Which of 10 crystals that contain aluminium has a density of 13.855 g/cm³, within 0.200 g/cm³? The density is calculated for one candidate at a time with SCAN in GPAW.

For each candidate the mean atomic mass is known beforehand:

```
candidate,mean atomic mass (u)
Al3GaP4 (P-43m),34.32
Al2CoRu (I4/mmm),53.49
AlGa5As4P2 (Pmm2),61.44
AlCo (CsCl type),42.96
Al3BSb2As2 (Pmm2),60.64
AlRh (CsCl type),64.95
LiAlSe2 (I-42d),47.97
Al3Ni (Pmmm),34.91
AlRu (CsCl type),64.03
AlIr (CsCl type),109.60
```

In earlier results for crystals that contain aluminium, those with a higher mean atomic mass mostly showed a higher density. Candidates are chosen with this in mind.

For Al3Ni, the first candidate, the density comes out as 4.216 g/cm³. Too low, so the search turns to a higher mean atomic mass, choosing AlIr (109.60 u), which gives 13.912 g/cm³. This crystal meets the criterion, and the search concludes after two runs.